At which biaxial strain in the (001) plane does the density of RbSO2F (P2_1/m) reach 2.891 g/cm³, within 0.007 g/cm³? Calculations with PBEsol in VASP answer this. Calculations are available only at the following settings: -1, 0, +1 and +2 %.

We start at 0 % and obtain 2.931 g/cm³. The value so far is too high. Since stretching a crystal usually lowers its density, the next setting should lie on the side this indicates, so we try +1 %. It gives 2.888 g/cm³. The result lies within the tolerance, so no further runs are needed.